## Target minimum optical phonon frequency among crystals with the antifluorite structure

We want to find, among 13 crystals with the antifluorite structure, one with a minimum optical phonon frequency of 85 cm⁻¹, give or take 6 cm⁻¹. Candidates are calculated one after another with PET-OMat-S in UPET. Earlier calculations give the following mean nearest-neighbour distances for the candidates.

| candidate | mean nearest-neighbour distance (Å) |
|---|---|
| Cd2Ge | 2.87 |
| Ir2P | 2.42 |
| Mg2Ge | 2.78 |
| Pt2Si | 2.48 |
| Ga2Pt | 2.61 |
| Ti2Ni | 2.53 |
| Zn2Pt | 2.59 |
| Mg2C | 2.37 |
| Al2Ni | 2.46 |
| Co2P | 2.23 |
| Al2W | 2.64 |
| Al2Rh | 2.54 |
| Al2Au | 2.62 |

For crystals with the antifluorite structure, previous results suggest that the minimum optical phonon frequency is usually lower when the mean nearest-neighbour distance is larger. This steers the search.

Starting with Mg2C, the result is 362 cm⁻¹.

This is above the target, so we move to a crystal with a larger mean nearest-neighbour distance, namely Mg2Ge (2.78 Å), which gives 205 cm⁻¹.

The result is too high. Choosing a larger mean nearest-neighbour distance, we take Cd2Ge, whose mean nearest-neighbour distance is 2.87 Å, and get 83 cm⁻¹.

This is the crystal in question, found after three runs.